Here we search 10 single layers for an ionisation energy of 8.0 eV within 0.1 eV. We run PBE calculations in VASP, one candidate after the other.

Earlier calculations provide the band gap for all candidates, listed here.

```
candidate    band gap (eV)
As4Se5S              1.843
Mg2Br3Cl             4.832
MgZnCd2Cl8           4.094
BiCl3                3.372
YGeSbSe4             1.246
Zr2PtSnSe8           0.426
Ge6Pb2Se5S3          0.981
Zr2TeSe3             0.306
TiSnF8               3.895
InBr3                2.863
```

We can use what is known about single layers. In earlier results, those with a larger band gap mostly had a higher ionisation energy, and we choose the next candidate accordingly. We start with As4Se5S. Its ionisation energy is 5.6 eV. To bring the result up, we pick a crystal with a larger band gap, namely MgZnCd2Cl8 at 4.094 eV. The calculation gives 8.0 eV. This crystal is the one we were looking for, since its result lies within the tolerance of the target.